This section follows a search for the number of layers at which the band gap of MoS2 (P6_3/mmc) equals 0.86 eV within 0.05 eV, using PBE+D3(BJ) in GPAW. It is worth keeping in mind that the runs are limited to a fixed set of settings, namely 1, 2, 3 and 5 layers.

The search begins at 1 layer, where the value is 1.77 eV.

Since the first run, made at the end of the range, gave a value that was too high, every setting that could lower it lies on the same side. We take 2 layers next and find 1.20 eV.

The direction is right, but the target has not been reached. The next run, at 3 layers, yields 0.99 eV.

The change was in the right direction, yet too small. Going further, to 5 layers, gives 0.86 eV.

This is within the tolerance of the target, so the search ends here.